We search among 14 crystals of space group P4/mmm that contain platinum for a crystal with a mean nearest-neighbour distance of 2.57 Å, within 0.01 Å. We calculate the mean nearest-neighbour distance for one candidate at a time with r2SCAN in the unnamed code.

The candidates and their known mean atomic mass are as follows.

| candidate | mean atomic mass (u) |
|---|---|
| ZnPtTeSe | 116.76 |
| PtPbTeSe | 152.21 |
| AgPt5 | 180.54 |
| MnNi2PtMo4 | 93.90 |
| AuPt | 196.03 |
| Al2NiPt | 76.93 |
| HgPtTeSe | 150.56 |
| AlCuPt2 | 120.17 |
| CdPtTeSe | 128.52 |
| InPt5As | 166.45 |
| NiCu2Pt | 95.22 |
| Al6Co3PtRu2 | 61.33 |
| CdPt | 153.75 |
| ZnPt | 130.23 |

Among crystals of space group P4/mmm that contain platinum, earlier results indicate that the mean atomic mass and the mean nearest-neighbour distance mostly rise together, with a higher mean atomic mass pointing to a larger mean nearest-neighbour distance. This guides the search.

Al2NiPt comes first, with a calculated mean nearest-neighbour distance of 2.54 Å. To bring the value up, we move to NiCu2Pt, which has a higher mean atomic mass (95.22 u). Its result is 2.57 Å. The crystal thus meets the target of 2.57 Å, and no further candidate is needed.